## Finding the pressure that gives ZrWSnSe6 (P3m1) a chosen mean nearest-neighbour distance

The mean nearest-neighbour distance of ZrWSnSe6 (P3m1) is to be brought to 2.646 Å, within 0.002 Å, by a suitable choice of pressure. The calculations use rev-vdW-DF2 in VASP 6.6.1. Calculations can be run only at the settings 0, 2, 4 and 6 GPa, so the answer has to be taken from among these values.

A first run is made at 4 GPa. It gives 2.636 Å. Here the value is too low, and pressure usually brings the atoms closer together. This points to 2 GPa as the next setting, which yields 2.647 Å. This is within the tolerance of the target, so the search ends after two runs. Between the runs, the value would equal 2.646 Å at roughly 2.18 GPa.